**Effective hole mass among crystals that contain magnesium**

The task is to find, among 10 crystals that contain magnesium, one with an effective hole mass of 0.161 mₑ, within 0.020 mₑ. Candidates are calculated one by one with optB88-vdW in SIESTA 5.4.2. The table lists the band gap of each candidate from earlier calculations.

```
candidate     structure  band gap (eV)
Mg6SbAs3             Cm           0.68
MgZn2CdO4            Pm           0.91
Mg2ZnO3          I4/mmm           2.48
Mg3Si2GeP3N3       P31m           1.58
Mg7Se3S4            R3m           2.77
MgZn2Se2S         I-4m2           1.97
Mg2GeSnN4            Pc           1.63
MgCdHF3            Cmcm           4.35
MgZnO2            P-4m2           2.06
MgZn5O6              R3           1.34
```

For crystals that contain magnesium, band gap and effective hole mass mostly rise together in earlier results. A larger band gap thus points to a larger effective hole mass. This rule is limited to crystals that contain magnesium.

First comes MgZn2Se2S. The calculated effective hole mass is 0.374 mₑ.

This is too high. The next candidate should have a smaller band gap. Mg2GeSnN4, at 1.63 eV, gives 0.489 mₑ.

The result for Mg2GeSnN4 moved away from the target, against the rule of thumb. So the band gap is not all that counts. The search continues. Since the result is too high, the next choice is MgZn2CdO4, with a smaller band gap of 0.91 eV. The calculation gives 0.595 mₑ.

With MgZn2CdO4, the value went the wrong way. The band gap alone does not decide the outcome. We go on. Since the result is too high, the next choice is Mg6SbAs3, with a smaller band gap of 0.68 eV. The calculation gives 0.154 mₑ.

Its result meets the target of 0.161 mₑ. This crystal is the answer.